To find the biaxial strain in the (001) plane at which Rb2Pd3Se4 (Fddd) has a minimum direct gap of 1.00 eV (within 0.01 eV), I did a series of PBEsol runs with Quantum ESPRESSO. The set-up only allows runs at -1.5, -0.75, 0, +0.75 and +1.5 %, so I can't check any intermediate values.

The first run, at +1.5 %, gave 1.03 eV. The first run used a setting at one end of the range, and its result was too high. That leaves only the settings on one side, so I tried 0 % next, which gave 0.96 eV. Going by a straight line through the two most recent runs, the target should lie near +0.86 %. I used the nearest available setting, +0.75 %, which gave 1.00 eV. That falls within the tolerance, so no further runs were needed.